Among 10 crystals that contain indium, a crystal is sought whose band gap is 1.33 eV, within 0.05 eV. Each candidate is calculated in turn with r2SCAN, using the unnamed plane-wave code. Structural relaxation had been carried out earlier with LDA, not with the method of these calculations.

The following table lists the mean atomic mass of each candidate, which is already known.

| candidate | structure | mean atomic mass (u) |
|---|---|---|
| Y2ScInN4 | R-3m | 49 |
| AlGa4In3Sb8 | R3m | 102 |
| CsIn4Se3 | P4/mmm | 104 |
| Ga2In2Bi3F3 | R3 | 105 |
| ZnIn2SiO6 | I4/m | 42 |
| Al3In5P4N4 | Cm | 52 |
| Ga2In3As2P3 | Imm2 | 73 |
| InMo3Se3 | P6_3/m | 91 |
| AlGa2InSb4 | Pm | 96 |
| Al3Ga4InSb8 | R3m | 91 |

Among crystals that contain indium, a higher mean atomic mass has in earlier results mostly gone with a smaller band gap. The search makes use of this.

The calculation for Ga2In2Bi3F3, the first candidate, gives a band gap of 0.00 eV.

This is too low, so a crystal with a lower mean atomic mass is taken next: ZnIn2SiO6, whose mean atomic mass is 42 u. It gives 1.35 eV.

This crystal fulfils the requirement. No further candidates are examined.